Which of 14 films with (11-20) faces has a surface energy of 0.89 J/m², within 0.03 J/m²? The surface energy is calculated one candidate at a time with PBEsol in VASP. Earlier calculations provide the mean nearest-neighbour distance for all candidates. They are listed here.

| candidate | crystal structure | film | mean nearest-neighbour distance (Å) |
|---|---|---|---|
| Ag2IBr(11-20) | R3m | 4.5 Å | 2.62 |
| CdSiTeC(11-20) | R3m | 5.8 Å | 2.06 |
| BeSiP2(11-20) | R3m | 5.4 Å | 2.15 |
| CdPbTeS(11-20) | R3m | 8.4 Å | 2.66 |
| InBSbN(11-20) | P3m1 | 5.4 Å | 1.81 |
| GaInSb2(11-20) | R3m | 4.5 Å | 2.66 |
| AlInSbAs(11-20) | P3m1 | 6.5 Å | 2.54 |
| TaNbC2(11-20) | P-6m2 | 7.6 Å | 2.13 |
| AlIn4AsP4(11-20) | R3m | 8.3 Å | 2.48 |
| GaAlP2(11-20) | P3m1 | 5.8 Å | 2.33 |
| MgZnCdO3(11-20) | P3m1 | 6.6 Å | 1.94 |
| CrCdSe2(11-20) | R3m | 4.2 Å | 2.48 |
| Ga3Sb2As(11-20) | P3m1 | 4.2 Å | 2.51 |
| Sn2SbBr(11-20) | P-6m2 | 4.3 Å | 2.91 |

Earlier data on films with (11-20) faces show a trend. A larger mean nearest-neighbour distance mostly comes with a lower surface energy.

We start with Ag2IBr(11-20), which gives 0.11 J/m².

Too low. Next is BeSiP2(11-20), whose mean nearest-neighbour distance is smaller at 2.15 Å. The result is 1.11 J/m².

A linear estimate from the last two results gives a mean nearest-neighbour distance of about 2.25 Å. The closest remaining candidate is GaAlP2(11-20) (2.33 Å), which gives 0.90 J/m².

This crystal matches the target. No further candidates are needed.